## Finding the strain along [001] under uniaxial stress that gives Ba3SrZr2O8 (Amm2) the wanted volume per atom

Question: at which strain along [001] under uniaxial stress does Ba3SrZr2O8 (Amm2) reach a volume per atom of 16.86 Å³, to within 0.02 Å³? The answer comes from r2SCAN calculations run in VASP. We only have calculations at -1.5, 0, +1.5 and +3 %, so those are the settings to choose from.

At 0 %, the first result is 16.60 Å³. So far the result is too low. We know that stretching a crystal usually gives it more volume, so the search moves to +1.5 %. That run gives 16.73 Å³.

A straight line through the last two runs reaches the target at about +3.0 %. The nearest available setting is +3 %, which gives 16.87 Å³. That counts as a match for the target, and the search ends here after three runs.

For reference, this is the full set of runs, in the order in which we made them.

| strain (%) | volume per atom (Å³) |
|---|---|
| 0 | 16.60 |
| 1.5 | 16.73 |
| 3 | 16.87 |